**Selecting from crystals of three elements by elastic constant C12**

The search covers 12 crystals of three elements. For each candidate, SevenNet calculates the elastic constant C12 with SevenNet-0+D3(BJ). The target is 188.1 GPa, with a tolerance of 10.0 GPa. For each candidate, the mean nearest-neighbour distance is already known from earlier calculations. The table shows these values.

```
candidate	structure	mean nearest-neighbour distance (Å)
Al2SeS	P-6m2	2.37
TiPdGe	half-Heusler	2.55
Ru4SiGe3	R3	2.43
AlInO3	R3m	1.95
NaVS3	R3c	2.25
Zn2PI	R3m	2.41
ZrSi5N8	F-43m	1.86
CdHg4S5	I-4m2	2.56
MgGeBr6	R3	2.52
Hf5SiN8	F-43m	1.99
CuAgCl2	P-4m2	2.38
HfSi5N8	F-43m	1.86
```

Among crystals of three elements, a larger mean nearest-neighbour distance mostly goes with a lower elastic constant C12. The search uses this to choose the next candidate. Candidate one is NaVS3. It yields 68.2 GPa. Since the value is too low, the next crystal needs a smaller mean nearest-neighbour distance. ZrSi5N8 has a mean nearest-neighbour distance of 1.86 Å. Its calculated value is 268.8 GPa. From the two latest results, a linear estimate puts the target at a mean nearest-neighbour distance of 2.02 Å. The next candidate is Hf5SiN8, whose mean nearest-neighbour distance is 1.99 Å. The calculation gives 159.3 GPa. Fitting a straight line to the last two results gives a mean nearest-neighbour distance of about 1.96 Å. Of the candidates left, AlInO3 is closest, with 1.95 Å. It yields 185.6 GPa. This crystal is the one that was looked for. The search ends here.